For Si2N2O (Cmc2_1), we look for the thickness of a film with (110) faces that gives a mean nearest-neighbour distance of 1.656 Å within 0.001 Å. Each run is a calculation with PET-OMAD-S in UPET. Calculations can be carried out only at the following settings: 4.7, 9.4, 14.1 and 18.8 Å.

We begin at 18.8 Å and obtain 1.663 Å. An initial value above the target, obtained at the limit of the range, left settings on only one side to try. Next was 14.1 Å: 1.660 Å. The result approached the target but did not reach it. The next run, at 9.4 Å, gives 1.656 Å. The result falls within the tolerance, and the search stops after three runs.

The table below lists all runs described above, in the order in which they were carried out.

```
thickness (Å)  mean nearest-neighbour distance (Å)
18.8                                         1.663
14.1                                         1.660
9.4                                          1.656
```